At which pressure does the lattice parameter a of ScZn2Se3F (P-6m2) come to 3.670 Å, within 0.008 Å? This is determined with PET-OMAD-S in UPET 0.3.1. No settings other than 0, 2, 4 and 8 GPa were considered in the runs.

At 0 GPa, the first run yields 3.731 Å. It is known that pressure usually shortens the lattice parameters. As the current value is too high, 4 GPa is run next and gives 3.686 Å. Since the last step fell short, the setting is moved further in the same direction, to 8 GPa. This yields 3.647 Å. The search ends without a match. Between the adjacent settings 4 GPa and 8 GPa the target of 3.670 Å is crossed, but both results are outside the tolerance. The nearest is 4 GPa with 3.686 Å, and interpolation suggests about 5.6 GPa.